Among 10 films that contain sodium, which one reaches an ionisation energy of 6.241 eV within 0.100 eV? The ionisation energy is calculated for a single candidate at a time, using PBEsol in VASP 6.6.1.

Earlier calculations provide the band gap of every candidate. We collect them in the following table.

| candidate | crystal structure | film | band gap (eV) |
|---|---|---|---|
| Na3AsS4(001) | I-43m | 7.0 Å | 2.15 |
| Na4SeS(101) | P4/mmm | 11.5 Å | 2.20 |
| Na3P(0001) | P6_3/mmc | 8.8 Å | 0.51 |
| NaLiAl2O4(010) | C2/m | 5.7 Å | 3.59 |
| NaInTe2(101) | I4/mcm | 10.8 Å | 0.89 |
| NaInTeSe(100) | C2/m | 12.0 Å | 1.60 |
| NaLi5P2(11-20) | P3m1 | 10.8 Å | 1.14 |
| Na2YBiS4(11-20) | – | 8 Å, Y at the surface | 2.70 |
| NaSi2N3(110) | Cmc2_1 | 9.5 Å | 3.10 |
| Na2Li3F5(001) | – | 10 Å, Na at the surface | 5.68 |

For films that contain sodium, earlier results suggest that the ionisation energy is mostly higher where the band gap is larger. We let this guide the search. For the first candidate, Na2YBiS4(11-20), the calculation gives 5.049 eV. That is too low, so next comes a crystal with a larger band gap: NaLiAl2O4(010), whose band gap is 3.59 eV. It gives 5.589 eV. To bring the result up, we choose Na2Li3F5(001), whose band gap is larger at 5.68 eV. The calculation gives 6.340 eV. Its value matches the target of 6.241 eV within the tolerance, so this is the crystal the search was meant to find.